## A screen of crystals that contain aluminium by effective electron mass

Which of 14 crystals that contain aluminium has an effective electron mass of 0.185 mₑ, within 0.030 mₑ? The effective electron mass is calculated for one candidate at a time. The calculations use PBEsol in the unnamed plane-wave code.

Earlier calculations give the minimum direct gap of each candidate. The table lists them.

```
candidate,minimum direct gap (eV)
AlInBN3 (P3m1),1.048
LaAl2BiO6 (P4_2/mcm),2.952
SrHfAl2O6 (Imm2),4.048
Sc3Al2InN6 (C2/m),0.775
Al4AsP3 (Amm2),1.317
YAlO3 (I4/mcm),3.633
Al2GaInSbAs3 (P1),0.353
Sc2Al2InN5 (C2/m),1.962
AlInAs2 (R3m),0.514
Al3Ga2InSb6 (Pm),0.467
Al2In2S5O (C2),0.734
AlGaP2Se8 (C2),1.376
RbKAl2H8 (Cmmm),2.333
AlGaInB5N8 (Pm),2.548
```

For crystals that contain aluminium, earlier results link two properties. When the minimum direct gap is larger, the effective electron mass is mostly larger. The search follows this trend.

1. The first calculation is for Al3Ga2InSb6. It gives an effective electron mass of 0.042 mₑ.
2. That is too low. So the next crystal should have a larger minimum direct gap. The choice is Sc3Al2InN6, with a minimum direct gap of 0.775 eV. It gives 0.266 mₑ.
3. A linear estimate points to a minimum direct gap of roughly 0.664 eV. Of the remaining crystals, Al2In2S5O is closest, with 0.734 eV. The calculation gives 0.145 mₑ.

Consider where the search now stands. Judging by the results and the search rule, the wanted minimum direct gap lies between 0.734 eV and 0.775 eV. Every candidate still untried falls outside this interval. The best result so far is that of Al2In2S5O. It reached 0.145 mₑ. The search therefore closes without a match.